Candidates from 12 films with (11-20) faces are calculated one by one with PBEsol+D3(BJ) in SIESTA 5.4.2 until one has an ionisation energy of 6.025 eV within 0.040 eV. All crystal structures were relaxed beforehand with PBE. Values of band gap for all candidates, taken from earlier calculations, are as follows.

```
candidate,crystal structure,film,band gap (eV)
Mg2SeS(11-20),R3m,4.1 Å,2.974
In5As2P3(11-20),R3m,8.6 Å,1.139
AlInCdO4(11-20),R3m,6.7 Å,1.184
GaInP2(11-20),R3m,4.1 Å,1.916
B2SbAs(11-20),P3m1,7.1 Å,0.821
CdHgTeSe(11-20),P3m1,11.4 Å,0.985
Zn3GeO4(11-20),R3m,6.8 Å,0.883
GaInAsP(11-20),R3m,8.3 Å,1.275
MgZn2CdO4(11-20),P3m1,6.7 Å,1.524
ZnS(11-20),R3m,9.6 Å,2.714
ZnSiN2(11-20),R3m,7.7 Å,1.247
AlInAs2(11-20),R3m,6.3 Å,0.482
```

Among films with (11-20) faces, a larger band gap has mostly gone with a higher ionisation energy in earlier results. The choice is guided by this. For the first candidate, ZnSiN2(11-20), the ionisation energy is 5.554 eV. The value falls short of the target, so GaInP2(11-20), with a larger band gap of 1.916 eV, comes next and gives 5.438 eV. Contrary to the rule of thumb, the result moved away from the target with GaInP2(11-20). Factors other than the band gap play a role, and we go on. Since the result is too low, we turn to a larger band gap and take Mg2SeS(11-20) (2.974 eV). It gives 6.077 eV. The straight line through the last two results reaches the target near a band gap of 2.888 eV. The nearest candidate left is ZnS(11-20) (2.714 eV), with 6.032 eV. This is the crystal sought, and the search ends.